Finding the share of Se replaced by S that gives ZnCd2TeSe2 (Cm) a target lattice parameter a

The question is at which share of Se replaced by S the lattice parameter a of ZnCd2TeSe2 (Cm) reaches 4.2234 Å, within 0.0030 Å. This is answered by calculations with r2SCAN in the unnamed code. The available settings are limited to 0, 37.5, 62.5, 87.5 and 100 %.

The first run, at 0 %, gives 4.3267 Å. A result that is too high at the edge of the range leaves only one direction open. Accordingly, 62.5 % was chosen next, giving 4.2544 Å.

From a straight line through the two most recent results, the target should be met near 89 %. The run was made at 87.5 %, the nearest possible setting, giving 4.2326 Å. A linear estimate from the last two runs puts the target at about 98 %. The closest setting available, 100 %, was used and gives 4.2154 Å. Between the adjacent settings 87.5 % and 100 %, the result passes through the target of 4.2234 Å, but both values miss it by more than the tolerance. The best available setting is therefore 100 %, with 4.2154 Å. A linear estimate puts the crossing at about 94 %.